# Looking among crystals that contain cobalt for one with a given density

Out of 8 crystals that contain cobalt, which one has a density of 15.766 g/cm³ within 0.300 g/cm³? Candidates are calculated one at a time with EAM in LAMMPS to answer this. The table below gives the mean atomic mass of each candidate, which is already available.

```
candidate          mean atomic mass (u)
Co7Cu (Cmm2)                         60
Fe2Co3Pt3 (P-4m2)                   109
Fe6CoPd5 (P4/mmm)                    77
Co3W (P6_3/mmc)                      90
Co2Au3 (R-3m)                       142
Fe2Co2Ni (Imm2)                      58
FeCo2Pd4 (R-3m)                      86
TaCo2W2 (I4/mmm)                    133
```

Since earlier results for crystals that contain cobalt show that a higher mean atomic mass mostly comes with a higher density, that relation is used to decide which candidate to try.

First up is Fe2Co2Ni, with a result of 8.488 g/cm³.

The result is too low, so a crystal whose mean atomic mass is higher comes next. That is TaCo2W2 (133 u), which gives 15.101 g/cm³.

A straight line through the last two results puts the target at a mean atomic mass of about 141 u. Of the remaining candidates, Co2Au3 comes closest at 142 u, and it gives 15.973 g/cm³.

This crystal fits the requirement, so no further candidates need to be checked.